# Searching among crystals of four elements for a chosen volume per atom

Suppose we need a crystal with a volume per atom of 13.78 Å³, within 0.60 Å³, from a set of 10 crystals of four elements. Calculations with PET-MAD-S 1.6+D3(BJ) in UPET are done for one candidate after another.

The following table gives the known mean atomic mass for every candidate.

```
candidate          mean atomic mass (u)
GaCuBr2Cl2 (Cm)                      61
ZrSn3Se3S5 (P1)                      70
Sr2NbInN4 (C2/m)                     55
NaLaZr2O6 (I-42m)                    44
InSbTe2Se (Cm)                      114
LiWSbO6 (Imma)                       45
Mg5PbSe3S3 (Cm)                      55
Pt2SnSe4S2 (C2)                      99
AlGaInSb3 (P3m1)                     96
ZrHfSe2O2 (Pmm2)                     77
```

The choice is guided by a trend seen in earlier results for crystals of four elements: a higher mean atomic mass mostly comes with a larger volume per atom. Starting with AlGaInSb3, we obtain 30.58 Å³. The result is too high. Following the rule of thumb, we pick LiWSbO6, which has a lower mean atomic mass of 45 u, and obtain 14.72 Å³. Since the result is too high, we move to NaLaZr2O6, whose mean atomic mass of 44 u is lower. Its result is 13.39 Å³. That settles the search: this crystal is the one that was looked for.